Screening of crystals that contain hafnium by minimum direct gap

Task: among 11 crystals that contain hafnium, find one with a minimum direct gap of 1.097 eV ± 0.090 eV. Candidates are calculated one by one with PBE in Quantum ESPRESSO.

For reference, the formation energy of each candidate, known from previous calculations, is tabulated here.

| candidate | structure | formation energy (eV/atom) |
|---|---|---|
| HfGeSn2O8 | Cm | -1.96 |
| Sr2HfSnO6 | I4/m | -2.76 |
| SrHfTiSnO6 | F-43m | -2.77 |
| ZrHfGe2S8 | P2 | -0.75 |
| Hf2GeO6 | C2 | -2.73 |
| BaSr2Hf4PbO12 | I4/mmm | -3.15 |
| ZrHfPb2O6 | I4mm | -2.51 |
| ZrHf3O8 | P-43m | -3.46 |
| Mg4HfGeO8 | P3m1 | -2.54 |
| ZrHf2O6 | C222 | -3.24 |
| ZrHfGe2O8 | P2 | -2.41 |

Earlier results for crystals that contain hafnium show that those with a higher formation energy mostly have a smaller minimum direct gap. This trend, which holds for crystals that contain hafnium, was used to guide the choice.

BaSr2Hf4PbO12 is calculated first: 3.685 eV. This is too high, so a crystal with a higher formation energy is taken next: ZrHfGe2S8, with -0.75 eV/atom. It gives 1.159 eV. This result meets the target of 1.097 eV, so the crystal sought has been found, after two runs.